We determine, with PBE calculations in GPAW, the biaxial strain in the (001) plane that brings the density of states near the Fermi level of SrRuO3 (I4/mcm) to 0.455 states/eV per atom within 0.004 states/eV per atom. The available settings are limited to -1, 0, +1 and +2 %.

The first run, at 0 %, gives 0.431 states/eV per atom.

This lies below the target, and the direction is not yet known. The second run, at +2 %, gives 0.508 states/eV per atom.

Drawing a straight line through the last two results gives about +0.6 % for the target. We use +1 %, the nearest available setting, and obtain 0.455 states/eV per atom.

The result lies within the tolerance, so the search stops here.